There are 14 crystals of three elements to choose from, and the one wanted has a formation energy of -1.66 eV/atom, to within 0.09 eV/atom. Its formation energy is found by calculations with mBEEF in VASP 6.6.1, done for one candidate after another.

The following table gives the mean atomic mass of all candidates, which is known beforehand.

| candidate | structure | mean atomic mass (u) |
|---|---|---|
| ScPdP | half-Heusler | 61 |
| ScAgO2 | R-3m | 46 |
| ScIn3N4 | P-43m | 56 |
| ZnGeO3 | R3c | 37 |
| Hf3Nb3B4 | Amm2 | 86 |
| TiGeO4 | I-4m2 | 31 |
| NbAl2W5 | P-4m2 | 133 |
| Nb6AlSn | Pm-3 | 88 |
| Mg2Sc6N | Fm-3m | 37 |
| Ta2Al3Pt | P6_3/mmc | 106 |
| La3InO | Pm-3m | 110 |
| InCuSe2 | R-3m | 84 |
| Ga2GeS | I-42d | 61 |
| HfVO4 | P-42_1m | 49 |

Previous results for crystals of three elements indicate that the formation energy is mostly higher where the mean atomic mass is higher. This relation guided the search.

The first calculation is for InCuSe2 and gives -0.23 eV/atom.

The result lies above the target, so ZnGeO3 is tried next, as its mean atomic mass is lower (37 u). It gives -1.68 eV/atom.

This result is close enough to the target of -1.66 eV/atom, so the search ends with this crystal after two runs.